We search 14 crystals that contain beryllium for a band gap of 2.7 eV within 0.1 eV. The band gap of each candidate is calculated separately with r2SCAN in VASP 6.6.1. Earlier calculations provide the mean nearest-neighbour distance for every candidate. The following table collects these values.

```
candidate,mean nearest-neighbour distance (Å)
MgBeSe2 (R-3m),2.556
BeCd3TeSe3 (P3m1),2.525
MgBeHg2Te4 (P3m1),2.687
Be2SiSnSb2As2 (P1),2.375
BeCdGe2As4 (I-4),2.375
BeSnAs2 (I-42d),2.364
BeAg2SiS4 (I-4),2.232
Zn2BeSeS2 (I-4m2),2.266
ZnBePb2As4 (Ama2),2.406
Be4Se3S (P-43m),2.176
Zn3BeS4 (P3m1),2.247
ZnBeTeS (R3m),2.344
Be2AlGaIr4 (R-3m),2.495
LaBe (CsCl type),3.129
```

Among crystals that contain beryllium, a larger mean nearest-neighbour distance mostly goes with a smaller band gap. This is known from earlier results. We use it to choose the next candidate. The first calculation, for BeSnAs2, gives 1.0 eV. Since the value is too low, Be4Se3S is taken next for its smaller mean nearest-neighbour distance of 2.176 Å. The result is 3.1 eV. Drawing a straight line through the last two results gives a mean nearest-neighbour distance near 2.212 Å. BeAg2SiS4, with a mean nearest-neighbour distance of 2.232 Å, is the nearest candidate left and yields 2.7 eV. This crystal is the one that was sought. Its value matches the target of 2.7 eV within the tolerance.